Finding a crystal with a chosen formation energy among crystals of three elements

Calculations with LDA in CP2K are used to find, among 10 crystals of three elements, one whose formation energy is −0.430 eV/atom within 0.030 eV/atom. Candidates are taken one at a time.

The table below gives the volume per atom of each candidate, taken from earlier calculations.

```
candidate	volume per atom (Å³)
Ga3In5Se8 (P3m1)	26.450
CdZnS2 (R3m)	21.416
Cd4SnSe5 (R-3m)	22.557
CoSbO3 (P4mm)	10.690
MgPbSe2 (P-6m2)	30.847
Zn4Se3S (Cm)	21.018
Y2Al5N7 (R-3m)	9.731
Ge2SiN4 (P2_1/m)	11.320
Mg4Sb2Se (P4/mmm)	26.334
Zn5Se2S3 (Cm)	19.919
```

Previous work on crystals of three elements shows that a larger volume per atom usually goes with a higher formation energy. Within crystals of three elements, this serves as a guide when choosing which candidate to calculate.

The first calculation, for Mg4Sb2Se, yields −0.322 eV/atom. This is too high, so the next candidate has a smaller volume per atom: Cd4SnSe5, with 22.557 Å³. It gives −0.449 eV/atom. With −0.449 eV/atom, Cd4SnSe5 meets the target of −0.430 eV/atom, after two runs.